We want the thickness of a film with (11-20) faces at which LiGaSe2 (R3m) has a band gap of 0.9 eV, within 0.1 eV. To find it, runs are made with PBE in CP2K. Runs are possible at 4.1, 8.1, 12.2 and 16.2 Å and at no other settings.

We begin at 8.1 Å, which gives 1.3 eV. The result exceeds the target, but it does not tell us which way to go. A second run at 4.1 Å gives 2.6 eV. The last step led away from the target, so we change direction and run at 16.2 Å. The result is 0.7 eV. The target lies between the results at 8.1 Å and at 16.2 Å, so the next run is at 12.2 Å, between the two. It gives 0.9 eV. The result falls within the tolerance, so no further runs are needed. In all, four runs were made.